**Searching crystals of space group Cm that contain phosphorus for a wanted density**

From 9 crystals of space group Cm that contain phosphorus, find one with a density of 2.93 g/cm³, to within 0.08 g/cm³. Candidates are calculated singly with PET-OMat-S in UPET. For all candidates, the mean atomic mass is given below:

```
candidate	mean atomic mass (u)
AlGa5P2N4	41.13
Ga3In2As3P2	72.55
In5BP6	64.23
AlGa2In2P5	55.09
Ga2In2As3P	78.10
Al4SbP3	40.33
GaIn7Sb7P	109.80
Ta4Nb4P3C5	78.03
Al2Ga3P5	41.80
```

Among crystals of space group Cm that contain phosphorus, a higher mean atomic mass has mostly gone with a higher density in earlier results, so the search uses this as a guide. The first candidate is AlGa2In2P5, with a density of 3.99 g/cm³. That is too high, so a crystal with a lower mean atomic mass comes next: AlGa5P2N4, with a mean atomic mass of 41.13 u. It gives 4.79 g/cm³. This is a step in the wrong direction: AlGa5P2N4 does not follow the rule of thumb, showing that mean atomic mass is not the only factor. The search continues. To bring the value down, Al4SbP3 is taken next, since its mean atomic mass is lower (40.33 u). The result is 2.92 g/cm³. That matches the target of 2.93 g/cm³, and the search stops after three runs.